For Y2Si3N4O3 (P-42_1m), what share of Y replaced by Sc gives a lattice parameter a of 7.54 Å within 0.01 Å? Calculations with PBEsol, done in VASP, will tell us. Runs were not possible at arbitrary settings. We could use 0, 25, 50, 75 and 100 % and no others.

Our first calculation is at 0 %. The result is 7.58 Å.

We started at the edge of the range of settings. That result was too high, which left only the settings on one side as candidates. Of these, 50 % came next, with a result of 7.51 Å.

Assuming the result changes linearly through the last two runs, the target lies at about 29 %. Using the nearest possible setting, 25 %, we obtain 7.54 Å.

That is close enough to the target of 7.54 Å, and no further runs were needed. In total the search took three runs.